The aim is to find, among 17 crystals of four elements, a crystal whose mean nearest-neighbour distance is within 0.0400 Å of 2.6338 Å. Each candidate is calculated in turn with r2SCAN in VASP. The mean atomic mass of each candidate is already known:

| candidate | mean atomic mass (u) |
|---|---|
| GaSiCN (P3m1) | 31.0 |
| ZrNbCN (R3m) | 52.5 |
| Cs2LiLaCl6 (Fm-3m) | 62.4 |
| GaIn3As2P2 (Cm) | 78.2 |
| Zr3HfSe2S6 (C2) | 66.9 |
| PtIrRuW (Pmm2) | 168.1 |
| Al2Ga3InN6 (P-4m2) | 38.5 |
| Al6CuPt3Ir2 (Cmmm) | 99.6 |
| Cu3Au3Sn5Sb (P3m1) | 124.7 |
| Cd2SiSnAs4 (Aem2) | 83.9 |
| Ta3AgPtW3 (Pmmm) | 174.7 |
| GaInSbAs (P4mm) | 95.3 |
| MgZn2CdO4 (Amm2) | 41.4 |
| ScPbBiTe4 (I-4m2) | 138.8 |
| TiTa2V2C5 (I4/mmm) | 57.2 |
| Cs2RbBiH6 (Fm-3m) | 56.6 |
| Ca2RuBiO6 (Fm-3m) | 48.6 |

Since earlier results for crystals of four elements show that a higher mean atomic mass mostly goes with a larger mean nearest-neighbour distance, the choice follows this trend.

The first candidate, ZrNbCN, gives 2.2490 Å. A higher mean atomic mass should raise the result, so Al6CuPt3Ir2 (99.6 u) is calculated next, giving 2.6270 Å. This result is within tolerance of the target, so this is the crystal sought.